One at a time, candidates from 11 films that contain arsenic are calculated with PBE in GPAW with local orbitals until one shows an ionisation energy of 4.673 eV, within 0.030 eV. All structures used here had first been relaxed with PBEsol. For each candidate the band gap is already known from earlier work of this kind and appears in the table that follows.

| candidate | crystal structure | film | band gap (eV) |
|---|---|---|---|
| Ga2AsP(11-20) | P3m1 | 9.8 Å | 1.4 |
| In3SbAs2(11-20) | P3m1 | 6.6 Å | 0.4 |
| Al3SbAs2(100) | Imm2 | 6.2 Å | 0.1 |
| Al2GaAsP2(010) | Imm2 | 17.6 Å | 1.0 |
| CdSnAs2(110) | I-42d | 6.5 Å | 0.3 |
| Al3Ga2As2P3(010) | Cm | 3.9 Å | 2.0 |
| CdGeAsP(11-20) | R3m | 8.2 Å | 0.5 |
| GaInAsN(11-20) | P3m1 | 7.5 Å | 0.6 |
| Ga3As2P(100) | Imm2 | 3.9 Å | 1.7 |
| Cd2AsI(11-20) | R3m | 4.5 Å | 2.2 |
| Ga2SbAs(11-20) | R3m | 10.4 Å | 0.5 |

Among films that contain arsenic, a larger band gap has mostly gone together with a higher ionisation energy in earlier results, and the choice of candidates follows this trend. For Ga3As2P(100), the first candidate, the calculated ionisation energy is 5.205 eV. The value exceeds the target, so the search moves to a smaller band gap, taking In3SbAs2(11-20) (0.4 eV). Its result is 4.681 eV. With this result the search is complete after two runs, and this crystal is the one sought.